At which biaxial strain in the (001) plane does the volume per atom of Ta3NbWMo3 (Cmm2) come to 17.079 Å³, within 0.010 Å³? We answer this with PBE calculations in VASP. We can run the calculation at -0.5, 0, +0.5 and +1 %, and at no other setting.

We start at -0.5 %. The result is 16.836 Å³.

The value so far is too low. We know that stretching a crystal usually gives it more volume. The next setting is therefore 0 %. It gives 16.916 Å³.

The linear estimate from the last two runs is about +1.02 %. We run the nearest setting, +1 %. The result is 17.085 Å³.

That lies within the tolerance. The search took three runs.